The question is which of 11 crystals that contain phosphorus has a minimum optical phonon frequency of 165.54 cm⁻¹, within 5.00 cm⁻¹. The minimum optical phonon frequency is calculated for one candidate at a time with PET-OMAD-S in UPET. Values of mean nearest-neighbour distance known from earlier calculations are listed below for each candidate:

```
candidate          mean nearest-neighbour distance (Å)
RbBa2PCl2 (P-6m2)                               3.2071
B6AsP5 (Cm)                                     1.9594
Sc5PN4 (C2/m)                                   2.2117
Ga5Sb2As2P (R3m)                                2.4609
Al3PN2 (Cmc2_1)                                 1.9796
Al4SbAsP2 (I-42m)                               2.4355
Al5SbAsP3 (R3m)                                 2.4088
AlB2SbP2 (I-4m2)                                2.1235
BiP (R3m)                                       2.7418
In5As2P2N (R3m)                                 2.4504
In7As2P5 (C2)                                   2.5582
```

For crystals that contain phosphorus, earlier results show that a larger mean nearest-neighbour distance mostly goes with a lower minimum optical phonon frequency. This was used to guide the choice.

The first candidate is BiP, for which a minimum optical phonon frequency of 150.68 cm⁻¹ is obtained.

As the result is below the target, In7As2P5 was chosen next for its smaller mean nearest-neighbour distance (2.5582 Å). This gives 59.37 cm⁻¹.

With In7As2P5, the value moved away from the target, which the rule of thumb did not predict. Mean nearest-neighbour distance therefore does not account for everything, and more candidates are tried. As the result is below the target, Al3PN2 was chosen next for its smaller mean nearest-neighbour distance (1.9796 Å). This gives 167.91 cm⁻¹.

The result lies within tolerance, so this is the crystal being searched for.